Search among films with (100) faces that contain oxygen for a given ionisation energy

Target: ionisation energy of 6.2 eV, within 0.1 eV, among 12 films with (100) faces that contain oxygen. Method PBEsol, program VASP 6.6.1, one candidate per run.

The mean nearest-neighbour distance of each candidate, taken from earlier calculations, is listed below.

| candidate | crystal structure | film | mean nearest-neighbour distance (Å) |
|---|---|---|---|
| La2Zn2SbAsO2(100) | – | 8 Å, As at the surface | 2.390 |
| Ta2O5(100) | Pmmn | 7.7 Å | 1.898 |
| LiCuO2(100) | C2/m | 12.5 Å | 1.892 |
| Hf3Sn2O10(100) | – | 9 Å, Sn at the surface | 2.072 |
| AgBiTeO(100) | P4/nmm | 8.1 Å | 2.439 |
| HfTiO4(100) | Pmma | 5.8 Å | 1.905 |
| ZrGeO4(100) | Cmmm | 13.1 Å | 1.910 |
| HfO2(100) | – | 10 Å, O at the surface | 1.994 |
| CaLi2SiO4(100) | I-42m | 12.6 Å | 1.797 |
| Hf3S2O4(100) | – | 8 Å, S at the surface | 2.107 |
| Sb2PClO(100) | P4/nmm | 7.8 Å | 2.395 |
| ScInO3(100) | C2/m | 23.0 Å | 2.049 |

For films with (100) faces that contain oxygen, a larger mean nearest-neighbour distance has mostly been found together with a lower ionisation energy in earlier results. The next candidate was selected on this basis. For Hf3Sn2O10(100), taken first, the ionisation energy is found to be 5.5 eV. To raise the value, ZrGeO4(100) is calculated (mean nearest-neighbour distance 1.910 Å, smaller): 7.8 eV. Linear estimate: mean nearest-neighbour distance about 2.023 Å. The closest remaining candidate is ScInO3(100), at 2.049 Å. Result: 6.2 eV. The crystal sought is therefore this one. No further candidates were examined.